Crystals of space group P3m1: selection of a crystal with a given maximum zone-centre phonon frequency without LO shift

Among 10 crystals of space group P3m1, a crystal with a maximum zone-centre phonon frequency without LO shift of 287 cm⁻¹ ± 9 cm⁻¹ is sought. Candidates are calculated one after another using the unnamed code at the r2SCAN+rVV10 level. For guidance, the mean atomic mass of every candidate, known in advance, is tabulated below.

\begin{tabular}{lr}
\hline
candidate & mean atomic mass (u) \\
\hline
AlIn2As3 & 80.23 \\
AlIn2Sb3 & 103.65 \\
AlIn2P3 & 58.26 \\
SnBiBr & 135.86 \\
ScInGeS & 66.12 \\
YScInN3 & 48.45 \\
Pt2TeSeS2 & 110.14 \\
GaInSb2 & 107.02 \\
WMoSe2S2 & 83.64 \\
HgGeS & 101.76 \\
\hline
\end{tabular}

The choice of candidates is guided by earlier results for crystals of space group P3m1, in which a higher mean atomic mass mostly goes with a lower maximum zone-centre phonon frequency without LO shift.

Starting with AlIn2Sb3, a value of 315 cm⁻¹ was obtained.

To bring the value down, the search moved to a higher mean atomic mass: Pt2TeSeS2, with 110.14 u, gave 278 cm⁻¹.

This is within the tolerance of the target, so this crystal is the one sought, and the search was ended after two runs.